At which pressure does Si2SnCO8 (P3m1) reach a lattice parameter c of 8.6599 Å, within 0.0050 Å? I worked this out with PBEsol calculations in the unnamed plane-wave code. Only 0, 1.5, 3, 4.5 and 6 GPa are available as settings for these runs.

The run at 6 GPa came first, with 8.5990 Å. With the current value too low, and given that pressure usually shortens the lattice parameters, the sensible next step was 3 GPa. It produced 8.6397 Å.

A linear estimate from the last two runs gives about 1.5 GPa. Running at 1.5 GPa, the nearest setting available, gave 8.6633 Å. This lands close enough to the target of 8.6599 Å, and the search ended after three runs.